Which of 11 crystals that contain indium has a mean nearest-neighbour distance of 2.5724 Å, within 0.0070 Å? To answer this, candidates are calculated one after another using PBE+D4 in VASP 6.6.1. For each candidate, the mean atomic mass is available in advance, as follows.

```
candidate,mean atomic mass (u)
AlInAs2 (P-4m2),72.91
In2AsP (P-4m2),83.88
AlIn3P4 (P-43m),61.92
Ga3InTe4 (P3m1),104.30
AlIn2P3 (P3m1),58.26
AlIn2As3 (Imm2),80.23
GaInSe2 (R3m),85.62
GaInSe3 (R3m),84.29
Ga3InSe2S2 (P3m1),68.26
Ga3InAs2P2 (Fmm2),66.97
GaInCu2O4 (P-3m1),46.95
```

Previous results show a tendency, within crystals that contain indium, for a higher mean atomic mass to go with a larger mean nearest-neighbour distance. This informs the order in which candidates are examined. The search starts with Ga3InSe2S2, which gives 2.4523 Å. With the value below the target, a candidate with a higher mean atomic mass is needed, and AlIn2As3 (80.23 u) gives 2.5160 Å. A straight line through the two most recent results gives an estimated mean atomic mass of 90.83 u for the target. GaInSe2, whose mean atomic mass of 85.62 u is the nearest available, gives 2.5685 Å. This crystal is therefore the one being looked for.